This search looks for the share of Sb replaced by As at which the Young's modulus of Al3GaSb4 (P-43m) comes to 71.8 GPa, within 1.0 GPa, using PET-OMAD-S in UPET. Our setup supports runs at 0, 25, 50, 75 and 100 % only.

A first run at 50 % returns 81.5 GPa. The value lies above the target. A single run gives no direction, so we try 25 % next and obtain 76.0 GPa.

A linear estimate from the last two runs puts the target near 6 %. We run at 0 %, the closest available setting, and obtain 71.4 GPa. The result matches the target of 71.8 GPa within the tolerance, and the search stops after three runs.